In this example, runs with r2SCAN in VASP are made at different settings of pressure until the mean nearest-neighbour distance of Sb (Pm-3m) lies within 0.0020 Å of 3.0532 Å. The admissible settings are 0, 0.5, 1, 1.5 and 2 GPa, and no values between them are computed.

A first calculation at 0 GPa gives 3.0867 Å. Result so far: too high. Physical basis for the next step: pressure usually brings the atoms closer together. Next setting: 0.5 GPa, giving 3.0778 Å. The last two results, joined by a straight line, meet the target at about 1.88 GPa. At 2 GPa, the available setting closest to this, the result is 3.0536 Å. The target is reached within the tolerance after three runs, and the search ends here.

The following table gives the runs in the sequence in which they were carried out.

<table>
<tr><th>pressure (GPa)</th><th>mean nearest-neighbour distance (Å)</th></tr>
<tr><td>0</td><td>3.0867</td></tr>
<tr><td>0.5</td><td>3.0778</td></tr>
<tr><td>2</td><td>3.0536</td></tr>
</table>